In this example we wanted to know at which pressure the lattice parameter b of MoSeO4 (Cmmm) reached 3.2061 Å, within 0.0008 Å. We answered this with LDA calculations in CP2K. We restricted ourselves to 0, 2.5, 5 and 7.5 GPa, because no calculations could be carried out at any other setting.

We began with a run at 7.5 GPa, which gave 3.2011 Å. We were too low at this stage. Since pressure usually shortens the lattice parameters, we moved to 2.5 GPa, on the side that should correct this. That run gave 3.2110 Å. A straight line through the last two runs reached the target at about 5.0 GPa. The nearest setting available was 5 GPa, which gave 3.2064 Å. The value lay within the tolerance, and the search was complete after three runs.